Which of 10 crystals of space group P2_1/m has a band gap of 1.51 eV (tolerance 0.06 eV)? Candidates are evaluated sequentially with AM05 in SIESTA 5.4.2. Geometries were taken from a preceding PBEsol relaxation.

Known values of mean atomic mass for all candidates are as follows.

| candidate | mean atomic mass (u) |
|---|---|
| FeCo | 57.39 |
| MgSnO2 | 43.75 |
| Ti2NiPtSi2 | 67.61 |
| PtTeSe | 133.88 |
| InAu3BiSb | 172.75 |
| AlBiS3 | 66.43 |
| InBiS3 | 84.00 |
| TaVO5 | 44.56 |
| Hf2GeN4 | 69.38 |
| GaBiS3 | 74.98 |

For crystals of space group P2_1/m, a smaller band gap is mostly found together with a higher mean atomic mass, according to earlier results. Candidates are chosen accordingly.

The first candidate, AlBiS3, gives a band gap of 1.40 eV.

The last value lies below the target. Moving to a lower mean atomic mass, FeCo (57.39 u) is calculated, and 0.00 eV is obtained.

The rule of thumb fails for FeCo, showing that mean atomic mass is an incomplete guide. Further candidates are evaluated. A lower mean atomic mass should raise the result, so MgSnO2 (43.75 u) follows and gives 1.74 eV.

Linear estimate: mean atomic mass of about 45.55 u. Among the remaining candidates, TaVO5 (44.56 u) is nearest and yields 1.51 eV.

This crystal is therefore identified as the one sought, and no further candidates are examined.